**Tuning the mean nearest-neighbour distance of K (bcc) by biaxial strain in the (110) plane**

Aim: the biaxial strain in the (110) plane that brings the mean nearest-neighbour distance of K (bcc) to 4.483 Å, within 0.006 Å. Method: MACE-MPA-0 in MACE. I can run the calculations only at the following settings: -2.4, -1.6, -0.8 and 0 %.

I begin with a run at 0 % and obtain 4.598 Å. The last run left the value too high. Given that stretching a crystal usually moves its atoms apart, the next setting should be −0.8 %. With it I get 4.561 Å. The linear estimate from the last two runs is about −2.49 %. The closest setting is −2.4 %. It gives 4.487 Å. This is within the tolerance, so I stop here.

The table below lists all runs described above, in the order in which I made them.

| strain (%) | mean nearest-neighbour distance (Å) |
|---|---|
| 0 | 4.598 |
| −0.8 | 4.561 |
| −2.4 | 4.487 |